A volume per atom of 27.90 Å³, to within 0.60 Å³, is sought among 14 crystals of two elements. Each candidate in turn is calculated with PBE in VASP.

Known values of mean atomic mass for the candidates are as follows.

| candidate | structure | mean atomic mass (u) |
|---|---|---|
| TaSi2 | CdI2 type | 79.04 |
| ZnBr | R-3m | 72.64 |
| PdBi | rock salt | 157.70 |
| MnHg | P4/mmm | 127.76 |
| MoSi4 | Cmmm | 41.66 |
| Pb2Cl | cubic Laves | 149.95 |
| Au7Pt9 | P1 | 195.91 |
| Zn2O | I4/mcm | 48.92 |
| NbC2 | I4/mcm | 38.98 |
| Ta2Al3 | P6mm | 88.57 |
| PbAs2 | P2/m | 119.01 |
| Be2S | Fmmm | 16.69 |
| YTl | CsCl type | 146.64 |
| In3As | I4/mmm | 104.85 |

Earlier results for crystals of two elements show that those with a higher mean atomic mass mostly have a larger volume per atom. This trend, which holds for crystals of two elements, guides the choice of candidates.

1. Beginning with Be2S, the result is 13.52 Å³.
2. That falls short, so the next candidate is PbAs2, with a higher mean atomic mass of 119.01 u. The calculation gives 28.15 Å³.

This crystal matches the target within the tolerance and is the one sought.